# Search for the biaxial strain in the (11-20) plane that sets the minimum optical phonon frequency of ZrB2 (P6/mmm)

This section searches for the biaxial strain in the (11-20) plane that gives ZrB2 (P6/mmm) a minimum optical phonon frequency of 465 cm⁻¹, with a tolerance of 1 cm⁻¹. All runs use r2SCAN, as implemented in the unnamed plane-wave code. Calculations are available only at -2.4, -1.6, -0.8 and 0 %.

A first calculation at 0 % gives 454 cm⁻¹. The first run sat at the limit of the available settings and fell short of the target. The next run, with -0.8 %, gives 460 cm⁻¹. Drawing a straight line through the last two results gives about -1.47 % for the target. We use -1.6 %, the nearest available setting, and obtain 465 cm⁻¹. The target value 465 cm⁻¹ is reached within the tolerance, which ends the search.